Using the unnamed code with PBEsol, I searched for the share of F replaced by O at which the lattice parameter c of AgBF5 (P4/n) comes to 4.04 Å, within 0.01 Å. For this check, the available settings are 0, 2.5, 5 and 10 %, so the answer has to come from one of those.

Starting at 10 % gives 3.92 Å. First run: an extreme setting, and the value is too low. There is nothing further out in that direction, so the search moves the other way. 5 % gives 3.99 Å.

The last two runs, joined by a straight line, hit the target at roughly 1.4 %. 2.5 % is the nearest setting I can use, and it gives 4.02 Å. Drawing a straight line through the last two results puts the target near 0.8 %. I ran the nearest setting, 0 %, and got 4.04 Å. This one is inside the tolerance, and the search ends with four runs.